Target: a mean nearest-neighbour distance of 2.4962 Å ± 0.0009 Å for FeCo2Pd (P4mm). The setting varied is biaxial strain in the (110) plane, and each run is a PBE calculation in VASP. The available settings are limited to 0, +1.2, +2.4 and +3.6 %.

At 0 %, the starting point, the result is 2.5024 Å. The first run used a setting at one end of the available range, and its value was too high. Only settings on one side therefore remain, and the next is +1.2 %, which gives 2.4958 Å. The value is accepted, being within the tolerance, and the search ends.